We have been determining, by calculation with PBE in Quantum ESPRESSO, which pressure gives BaSrRu2O6 (Fm-3m) a lattice parameter a of 8.0091 Å to within 0.0060 Å. The set of settings we were able to run comprises 0, 2, 4 and 8 GPa and nothing else.

A first run at 8 GPa yielded 7.8956 Å. Since pressure usually shortens the lattice parameters, and the value found so far was too low, the search shifted to 2 GPa, where the result was 7.9801 Å. The last two runs, joined by a straight line, point to about -0.1 GPa. At 0 GPa, the nearest setting we could use, the calculation gave 8.0119 Å. Since this is within the tolerance, the search was complete.